# Using biaxial strain in the (111) plane to adjust the maximum zone-centre phonon frequency without LO shift of Ba2YNbO6 (Fm-3m)

The goal is a maximum zone-centre phonon frequency without LO shift of 779.9 cm⁻¹ for Ba2YNbO6 (Fm-3m), with a tolerance of 2.0 cm⁻¹. We vary the biaxial strain in the (111) plane and calculate each case with PBEsol in VASP 6.6.1. Runs can only be made at -2, -1, 0, +1 and +2 %.

At +1 %, the starting point, the value comes out as 792.2 cm⁻¹.

We are above the target so far. To learn which way to go, we calculate at +2 % as well, which gives 779.1 cm⁻¹.

The result lies within the tolerance, so no further runs are needed.

If we interpolate between the runs, 779.9 cm⁻¹ is reached exactly at roughly +1.94 %.